We seek the share of Sn replaced by Zn at which SnTe (rock salt) has a lattice parameter a of 6.161 Å, to within 0.030 Å. The answer comes from PET-MAD-S 1.6 calculations run in UPET. No settings other than 0, 25, 50, 75 and 100 % can be run.

The first setting tried is 75 %. It gives 5.900 Å. The result lies below the target. A single run gives no direction, so the next run is at 25 %. This yields 6.233 Å.

The target lies between the results at 25 % and 75 %. The next run is therefore at 50 %, between the two. It gives 6.066 Å. No available setting meets the target of 6.161 Å. The results for 25 % and 50 % lie on either side of it. 25 % comes closest, at 6.233 Å. Linear interpolation places the target near 36 %.